Calculations with PBE in CP2K 2026.2 are made for one candidate at a time, to find which of 12 crystals of space group Pmm2 has a Fermi velocity of 2.253 ×10⁵ m/s within 0.100 ×10⁵ m/s. The geometries were taken from an earlier relaxation with PBEsol.

For every candidate, the mean atomic mass is already available, as listed below.

| candidate | mean atomic mass (u) |
|---|---|
| KTiSeO | 45.5 |
| Ir2RuW | 167.3 |
| ScTaGa2 | 91.3 |
| TiTaSi2 | 71.2 |
| Y2ScNb | 78.9 |
| AlNiCuRh | 63.0 |
| AgIrW2 | 166.9 |
| CuIrW2 | 155.9 |
| MgVPBr | 46.5 |
| Y2ZrNb | 90.5 |
| TiTaGe2 | 93.5 |
| AgAuPd2 | 129.4 |

The choice is guided by earlier results for crystals of space group Pmm2, in which those with a higher mean atomic mass mostly have a higher Fermi velocity.

The first candidate is Ir2RuW, for which a Fermi velocity of 5.067 ×10⁵ m/s is obtained.

Too high a value is obtained, so the search moves to a lower mean atomic mass. For TiTaSi2, with 71.2 u, the result is 4.973 ×10⁵ m/s.

The result exceeds the target, and a candidate with a lower mean atomic mass is therefore chosen, namely KTiSeO (45.5 u). It yields 1.882 ×10⁵ m/s.

A straight line through the last two results places the target at a mean atomic mass of about 48.6 u. Of the remaining candidates, MgVPBr comes nearest (46.5 u) and gives 2.297 ×10⁵ m/s.

This crystal matches the target of 2.253 ×10⁵ m/s, and the search is stopped.